An electron affinity of 6.349 eV, within 0.100 eV, is the target. The 12 candidates are sheets that contain chlorine, and each is calculated individually with r2SCAN in VASP 6.6.1. The mean nearest-neighbour distance of each candidate is known from earlier calculations. The following table lists these values.

```
candidate	mean nearest-neighbour distance (Å)
CuCl2	2.28
YCl3	2.65
HgCl2	2.53
Hg3SiPb2Cl18	2.48
InCl3	2.54
MnCl2	2.54
ZnCl2	2.46
GaTeCl	2.33
CdCl2	2.65
Cd2I2BrCl	2.81
Cd2I3Cl	2.88
Cd3SiPb2Cl18	2.47
```

Earlier results for sheets that contain chlorine point to a relation between mean nearest-neighbour distance and electron affinity. A larger mean nearest-neighbour distance mostly comes with a smaller electron affinity. The search is guided by this relation.

The first calculation is for Cd2I3Cl. It yields an electron affinity of 3.944 eV. Since the result is too low, HgCl2 is chosen next for its smaller mean nearest-neighbour distance of 2.53 Å. It yields 5.114 eV. Being below the target, this calls for a candidate with a smaller mean nearest-neighbour distance. GaTeCl, at 2.33 Å, gives 4.164 eV. With GaTeCl, the search moved away from the target despite the rule of thumb. The mean nearest-neighbour distance is only part of the picture. A result that is too low calls for a smaller mean nearest-neighbour distance. The candidate CuCl2 has 2.28 Å. It yields 6.291 eV. This value is within the tolerance. The search thus ends after four runs with this crystal.